### A search among crystals of three elements for a wanted volume per atom

Calculations with r2SCAN in VASP are used to search 8 crystals of three elements. The target is a volume per atom of 9.509 Å³, with a tolerance of 0.700 Å³. One candidate is calculated at a time.

For every candidate, the mean atomic mass is already known. The table lists it.

```
candidate,structure,mean atomic mass (u)
ZrPbSe3,P6_3/mmc,107.1
AlBSb2,Cm,70.3
Lu3Sc5Se,P-62m,92.1
SnSiO4,I-4,35.1
MgGeN2,R-3m,31.2
AlBN2,Pmc2_1,16.5
TiSn3Se8,R-3m,86.3
Rh3Pb2S2,R-3m,112.5
```

Earlier results for crystals of three elements show a pattern. Those with a higher mean atomic mass mostly have a larger volume per atom. This guides the choice of candidates.

1. The starting candidate is AlBN2. The value obtained is 8.045 Å³.
2. Too low. We move to a higher mean atomic mass and select MgGeN2, with 31.2 u. There the value is 9.400 Å³.

The result matches the target of 9.509 Å³. This crystal is the one sought.